Among 8 crystals of space group Pm, the aim is to find a crystal with a net spin moment per atom outside the frozen 4f shells of 0.21 μB, within 0.01 μB. The calculations use PBE in VASP 6.6.1 and treat one candidate at a time. The following table lists the volume per atom of each candidate, taken from earlier calculations.

```
candidate     volume per atom (Å³)
Tb9V3PdRe                    25.06
Nd2Mn3Cu9As7                 16.19
Er2V3Cu9P7                   13.74
Nd6Ni2Si3                    24.50
Sm2Mn3Cu9P7                  14.36
Ho9Er3Mn2Bi4                 28.02
Ho18Co5Sn4                   25.44
Ho3Er9Mn2Bi4                 27.83
```

Since earlier results for crystals of space group Pm show that those with a larger volume per atom mostly have a smaller net spin moment per atom outside the frozen 4f shells, the volume per atom of each candidate offered a guide to where its net spin moment per atom outside the frozen 4f shells would lie.

The first candidate is Ho3Er9Mn2Bi4, and its net spin moment per atom outside the frozen 4f shells comes out as 0.01 μB. The result is too low. Turning to a smaller volume per atom, the next candidate is Sm2Mn3Cu9P7 (14.36 Å³), which gives 0.21 μB. The search ends here, as this crystal is the one that was looked for.